At what biaxial strain in the (0001) plane does the volume per atom of K2BrCl (R-3m) come to 32.47 Å³, within 0.05 Å³? To answer this, we carried out MACE-MPA-0+D3(BJ) calculations with MACE. The setting can take only the values -3, -2, -1 and 0 %, and no other values were available for the calculations.

We started at 0 %, which gives 33.14 Å³.

At this point the value is too high. It is known that stretching a crystal usually gives it more volume. Following this, we chose −2 %, which gives 32.47 Å³.

The value at −2 %, 32.47 Å³, is within the tolerance of the target, so the search stops here after two runs.